Which of these 13 crystals of two elements has a maximum atomic spin moment of 1.1 μB, within 0.1 μB? We find out by running PBEsol in Quantum ESPRESSO on one candidate at a time. The table below collects the density of states near the Fermi level of each candidate, as earlier calculations give it.

```
candidate	DOS within 0.2 eV of the Fermi level (states/eV per atom)
Co3Ru (P6_3/mmc)	1.37
ScNi5 (P6/mmm)	1.01
Co2Pd (Immm)	1.11
Ni2Pt (P-3m1)	1.57
MnNi3 (P-6m2)	1.56
CuRh (WC type)	1.37
Ni2Pt (CdI2 type)	1.56
FePd3 (P4/mmm)	0.78
CoRh (C2/m)	1.56
Co3Ag2 (R-3m)	0.85
Cu3Ru5 (Im-3m)	1.46
Mn5Mo3 (P4/mmm)	1.33
FeCo (Cmme)	1.05
```

If we look at earlier results for crystals of two elements, a higher density of states near the Fermi level mostly comes with a smaller maximum atomic spin moment. We choose the next candidate with that in mind.

First up is Ni2Pt (P-3m1). It comes out at 0.8 μB. Since we're below the target, we try Cu3Ru5, with its lower density of states near the Fermi level of 1.46 states/eV per atom. It gives 1.1 μB. That is the one we want, so we stop the search after two runs.